This section follows a search among 11 crystals of space group P312 for a mean nearest-neighbour distance of 1.8675 Å, within 0.0400 Å, in which the candidates are calculated one at a time with PET-MAD-S 1.6 in UPET 0.3.1. The candidates are listed below together with their mean atomic mass, which is known already.

| candidate | mean atomic mass (u) |
|---|---|
| Al10WMo | 45.8 |
| Cd2BiAsS6 | 70.1 |
| Ti6V3WSi6 | 49.5 |
| CaTiMoO6 | 31.1 |
| HfCdMoO6 | 53.6 |
| NaCaLaI6 | 107.0 |
| CdMoSiO6 | 36.9 |
| BaGaAgF6 | 47.7 |
| BaMoGeO6 | 44.7 |
| LiNiClO6 | 21.9 |
| SrMoGeO6 | 39.1 |

Previous calculations on crystals of space group P312 indicate that the mean nearest-neighbour distance is mostly larger where the mean atomic mass is higher. This relation, limited to crystals of space group P312, is used to choose the next candidate.

1. Taking Cd2BiAsS6 as the first candidate, we obtain a mean nearest-neighbour distance of 2.5079 Å.
2. The value is above the target, and the next candidate is therefore CdMoSiO6, whose mean atomic mass of 36.9 u is lower. Its result is 1.8553 Å.

The value lies within the tolerance, so this is the crystal the search was meant to find.